Searching among crystals of three elements for a given maximum zone-centre phonon frequency without LO shift

I wanted to find out which of 11 crystals of three elements had a maximum zone-centre phonon frequency without LO shift of 154.81 cm⁻¹, within 10.00 cm⁻¹. The candidates were calculated one at a time with r2SCAN+D3(BJ) in GPAW. Earlier calculations had given the mean nearest-neighbour distance for each candidate, as shown in the following table.

| candidate | structure | mean nearest-neighbour distance (Å) |
|---|---|---|
| Al2SeS | R3m | 2.38 |
| KCuTe | P4/nmm | 2.93 |
| Ga2SeS | R3m | 2.40 |
| SiGe2C | P-6m2 | 2.11 |
| Hg4TeS3 | P3m1 | 2.59 |
| HfSnSe4 | P-3m1 | 2.69 |
| GaInS2 | P-6m2 | 2.43 |
| LaInTe3 | P3m1 | 2.93 |
| GePBr | P6_3mc | 2.52 |
| LiInS2 | I-42d | 2.43 |
| GeSn2Se6 | P-31m | 2.60 |

Among crystals of three elements, a larger mean nearest-neighbour distance had mostly come with a lower maximum zone-centre phonon frequency without LO shift in earlier results, so this trend was followed when picking candidates.

First, Hg4TeS3 was calculated, giving a maximum zone-centre phonon frequency without LO shift of 277.05 cm⁻¹. Because the result was too high, the search turned to a larger mean nearest-neighbour distance. KCuTe, with a mean nearest-neighbour distance of 2.93 Å, gave 154.68 cm⁻¹. The result was within the tolerance, so this crystal was the one looked for.